This section follows a search for the share of Ga replaced by B that gives GaAs (zinc blende) a lattice parameter a of 5.0335 Å, within 0.0400 Å, the lattice parameter a being calculated with PET-OMAD-S in UPET. The calculations, however, can be carried out only at the settings 0, 25, 75 and 100 %, and the answer must therefore be sought among these values.

The search opens with a run at 0 %, which gives 5.6641 Å. The search began at an end of the available settings, where the result proved too high. With every remaining option on the opposite side, the natural next step was 25 %, and it produced 5.4406 Å. Taking the last two results as lying on a straight line gives an estimate of about 71 % for the target. The closest setting available is 75 %, where the calculation gives 5.0084 Å. This lies within the tolerance, and the search ends here.